The target for Ni3PdGe4 (Pm) is a lattice parameter c of 5.6899 Å, within 0.0090 Å. The setting to find is the pressure, and PBEsol calculations in VASP are used for it. The choice is limited to 0, 5, 10 and 15 GPa. Settings in between can't be run.

The first run, at 0 GPa, gives 5.8764 Å. The value so far is too high. Since pressure usually shortens the lattice parameters, the next setting to try is 10 GPa. It gives 5.7455 Å. Drawing a straight line through the last two results gives roughly 14.2 GPa. The nearest setting we can use is 15 GPa, and it gives 5.6913 Å. Good enough. The search is finished.